The mean nearest-neighbour distance of TiMo (Cmmm) should reach 2.5953 Å, within 0.0010 Å. The biaxial strain in the (001) plane needed for this is found from LDA calculations in VASP. Calculations are available only at the following settings: -1.5, -0.75, 0, +0.75 and +1.5 %.

The run at 0 % comes first and gives 2.6090 Å. A second run is needed to find the direction, since the value is too high. At +1.5 % it gives 2.5958 Å. The result meets the target of 2.5953 Å within the tolerance, so no further run is needed. The search took two runs.